**Finding the pressure that gives TaMoTe2S2 (P3m1) the wanted density**

The goal is a density of 7.651 g/cm³ for TaMoTe2S2 (P3m1), within 0.020 g/cm³. We change the pressure and calculate the density with rev-vdW-DF2, using VASP 6.6.1. You can run the calculation at 0, 1, 2 and 3 GPa, but at no other setting.

The search starts at 0 GPa, with a result of 7.475 g/cm³.

The current value is too low. Because pressure raises the density, the next setting is 1 GPa. This run gives 7.640 g/cm³. That meets the target of 7.651 g/cm³. No more runs are needed.